A search over strain along [110] under uniaxial stress for a chosen uniaxial stress of CaF2 (fluorite)

To find the strain along [110] under uniaxial stress at which CaF2 (fluorite) had a uniaxial stress of -1.348 GPa, within 0.100 GPa, a series of PBE+D3(BJ) calculations was run in GPAW. The calculations were restricted to the settings -1.5, -0.75, +0.75 and +1.5 %, and no other values were accessible.

At +0.75 %, the first run gave 0.683 GPa. Because more stretching needs more tensile stress, and the value obtained so far was too high, the appropriate next setting was -1.5 %. It gave -1.405 GPa. Since this fell within the tolerance, the search stopped after two runs.